Screen of crystals of space group R3 by formation energy

Using r2SCAN in the unnamed code, the formation energy is calculated candidate by candidate until one of the 13 crystals of space group R3 comes within 0.1000 eV/atom of -2.6316 eV/atom. From earlier calculations, the candidates have the following values of the mean nearest-neighbour distance.

| candidate | mean nearest-neighbour distance (Å) |
|---|---|
| LuGaIn2O6 | 2.05 |
| NaLiNbSbO6 | 2.00 |
| Ni4PtSi3 | 2.29 |
| Pd4TeSe7 | 2.49 |
| Ti3CuAgP6TeO24 | 1.63 |
| MgHfAl2O6 | 1.90 |
| Si11C | 2.16 |
| Y3InO6 | 2.19 |
| Lu2MgHfO6 | 2.08 |
| Ti2MnFeO6 | 1.91 |
| Y3Au3Se4S2 | 2.62 |
| MgZnGeSnO6 | 1.95 |
| LiSn2BiO6 | 2.09 |

The choice of candidates follows a pattern seen in earlier results for crystals of space group R3: a larger mean nearest-neighbour distance mostly comes with a higher formation energy. The search begins with Pd4TeSe7, which gives -0.2821 eV/atom. The result exceeds the target. Moving to a smaller mean nearest-neighbour distance, the next candidate is NaLiNbSbO6 (2.00 Å), which gives -2.2584 eV/atom. The last two results, joined by a straight line, point to a mean nearest-neighbour distance near 1.91 Å. Next is Ti2MnFeO6, whose mean nearest-neighbour distance of 1.91 Å is the closest remaining. The result is -2.6595 eV/atom. This crystal is the one that was looked for, found after three runs.